Finding the pressure that gives In2SbP (R3m) the wanted lattice parameter c

Here we search for the pressure that gives In2SbP (R3m) a lattice parameter c of 21.6323 Å, within 0.0200 Å. Each run is a calculation with PET-OMat-S in UPET 0.3.1. We can only run the calculations at the following settings: 0, 1, 2, 3 and 4 GPa. Values in between are not available.

Our first run is at 0 GPa. It gives 21.9059 Å. So far the value is too high. Here some physics helps: pressure usually shortens the lattice parameters. Following that, we try 2 GPa and get 21.6289 Å. That is close enough to the target of 21.6323 Å, so the search stops here after two runs.